**Target longitudinal speed of sound in crystals of three elements**

Which of 13 crystals of three elements has a longitudinal speed of sound of 7.17 km/s, within 0.20 km/s? We calculate the longitudinal speed of sound for one candidate at a time with PET-MAD-S 1.6 in UPET. Below is the volume per atom for each candidate. These values come from earlier calculations.

```json
[
  {"candidate": "GeSn3C2 (Cmc2_1)", "volume per atom (Å³)": 19.47},
  {"candidate": "Zn2TeS (P3m1)", "volume per atom (Å³)": 23.96},
  {"candidate": "La3CdHg2 (P-3m1)", "volume per atom (Å³)": 29.82},
  {"candidate": "InAg2Au (P-3m1)", "volume per atom (Å³)": 18.79},
  {"candidate": "Y3SeS2 (Immm)", "volume per atom (Å³)": 22.04},
  {"candidate": "CsSnAs (P6_3mc)", "volume per atom (Å³)": 36.13},
  {"candidate": "Al5InN6 (P4/mmm)", "volume per atom (Å³)": 9.16},
  {"candidate": "ZnCd2Se3 (I-4m2)", "volume per atom (Å³)": 26.67},
  {"candidate": "Ta3MoC4 (Pmmm)", "volume per atom (Å³)": 10.90},
  {"candidate": "TiNbB2 (P4/mmm)", "volume per atom (Å³)": 12.02},
  {"candidate": "Mg6AlSn (P-6m2)", "volume per atom (Å³)": 21.38},
  {"candidate": "Ta2GeC (R-3m)", "volume per atom (Å³)": 14.24},
  {"candidate": "Ga4N3F3 (C2)", "volume per atom (Å³)": 10.74}
]
```

In earlier results for crystals of three elements, the volume per atom and the longitudinal speed of sound mostly move in opposite directions. A larger volume per atom points to a lower longitudinal speed of sound. This guides the search.

First we calculate Ta3MoC4. The longitudinal speed of sound is 5.87 km/s.

Too low. We pick a candidate with a smaller volume per atom, Al5InN6 (9.16 Å³). The result is 9.59 km/s.

A straight line through the last two results points to a volume per atom of about 10.29 Å³. So Ga4N3F3, with 10.74 Å³, is next. This gives 6.41 km/s.

No crystal was found. The volume per atom of the wanted crystal is expected to lie between 9.16 Å³ and 10.74 Å³, given the results and the rule that guided the search. None of the remaining candidates falls there. The nearest value came from Ga4N3F3: 6.41 km/s. The search used three runs in total.